This entry seeks the share of P replaced by As at which GaInP2 (Pmc2_1) has a mean nearest-neighbour distance of 2.446 Å. A deviation of 0.005 Å is accepted. The runs use PET-OMat-S in UPET. Only the settings 0, 25, 50, 75 and 100 % are available for runs.

The first run, at 100 %, gives 2.539 Å.

The opening run used the extreme setting at one end. Its value lay above the target. The remaining candidates all lie on one side of it. Of these, 50 % comes next. It yields 2.462 Å.

More of the same change is needed. At 0 % the value is 2.434 Å.

By a linear estimate, the target lies near 21 %. The next run uses 25 %, which is nearest. It gives 2.448 Å.

This is close enough to the target. No further runs are needed.